Which of 8 crystals that contain aluminium has a density of 8.0 g/cm³, within 0.1 g/cm³? The density is calculated with LDA in the unnamed code, one candidate at a time.

The table gives the known mean atomic mass of every candidate.

| candidate | structure | mean atomic mass (u) |
|---|---|---|
| GaAlN2 | P3m1 | 31 |
| AlCu | rock salt | 45 |
| Ga3AlN4 | Cm | 37 |
| AlNi3 | Fm-3m | 51 |
| GaAlN2 | Cm | 31 |
| Al2O3 | R-3c | 20 |
| AlIr | CsCl type | 110 |
| Ti3AlC2 | P6_3/mmc | 32 |

The mean atomic mass serves as a guide here, since earlier results for crystals that contain aluminium show that a higher mean atomic mass mostly comes with a higher density. Starting with GaAlN2 (Cm), the density comes out at 4.9 g/cm³. Too low, so next comes a crystal with a higher mean atomic mass: AlNi3, at 51 u. It gives 8.0 g/cm³. It meets the target 8.0 g/cm³, and the search ends with this crystal.